The mean nearest-neighbour distance of K2NaAlF6 (Fm-3m) is to be brought to 2.0529 Å, within 0.0010 Å, by choosing the biaxial strain in the (111) plane. Each run is a PBEsol calculation in the unnamed code. Only -2.25, -1.5, -0.75 and 0 % may be used as settings for the runs.

The first run, at −1.5 %, gives 2.0596 Å.

The current result is too high. Given that stretching a crystal usually moves its atoms apart, −2.25 % is the sensible next choice, and it yields 2.0529 Å. That lies within the tolerance, and the search is complete after two runs.